The question is at which strain along [001] under uniaxial stress the volume per atom of Si3Sn (Fmm2) reaches 23.95 Å³, within 0.01 Å³. I answered it with LDA calculations in CP2K 2026.2. Runs are restricted to the following settings: 0, +1, +2 and +3 %.

The first run, at +3 %, gives 24.05 Å³. So far the value is too high. The next setting follows from the fact that stretching a crystal usually gives it more volume, which points to +1 %. Its result is 23.86 Å³. Linearly, the last two runs point to about +1.9 %. The nearest setting is +2 %, and the calculation there gives 23.95 Å³. This is close enough to 23.95 Å³, and the search ends after three runs.